# Which biaxial strain in the (001) plane puts the strain normal to the plane of YSc2Al2N5 (C2/m) where we want it

To find the biaxial strain in the (001) plane that brings the strain normal to the plane of YSc2Al2N5 (C2/m) to 0.191 % (within 0.040 %), I ran a series of PET-OMat-S calculations with UPET. The choice is limited to -1, -0.5, +0.5 and +1 %, so any answer has to be one of those.

A first calculation at +0.5 % comes out at −0.190 %.
The value so far is too low. Since a crystal that is stretched in a plane usually gets thinner across it, the next setting to try is −0.5 %, and that gives 0.188 %.
That is within the tolerance, so the search stops here.